## Searching crystals that contain gold for a target degree of spin polarisation near the Fermi level

Which of 13 crystals that contain gold has a degree of spin polarisation near the Fermi level of 70.3 %, within 2.0 %? The degree of spin polarisation near the Fermi level is determined for one candidate at a time with FLEUR using PBEsol. Structural relaxation preceded the calculations and was performed with PBE.

The table below gives the mean atomic mass of each candidate, which is known beforehand.

```
candidate     structure  mean atomic mass (u)
FeAuPd6          P4/mmm                 111.4
NiAu            WC type                 127.8
K2FeAuH6         P4/mmm                  33.7
Fe2Co3Au3         P-4m2                 109.9
Ni3Au        Cu3Au type                  93.3
Fe2Co3Au3          Pmmm                 109.9
CrAu4              I4/m                 168.0
Au7Mo             Im-3m                 184.3
Fe2Co2Au3          I4mm                 117.2
MnAuSi     half-Heusler                  93.3
MnAuSb     half-Heusler                 124.6
FeAu7             Im-3m                 179.3
NdAuIrSi3         P-6m2                 102.9
```

Since earlier results for crystals that contain gold show that those with a higher mean atomic mass mostly have a lower degree of spin polarisation near the Fermi level, the mean atomic mass of each candidate offered a guide to where its degree of spin polarisation near the Fermi level would lie. FeAu7 is taken as the first candidate and yields 55.6 %. The value lies below the target, which points to a candidate whose mean atomic mass is lower. For NiAu, with 127.8 u, the result is 71.1 %. As this result meets the target within the tolerance, this crystal is the one being looked for, and the search was complete after two runs.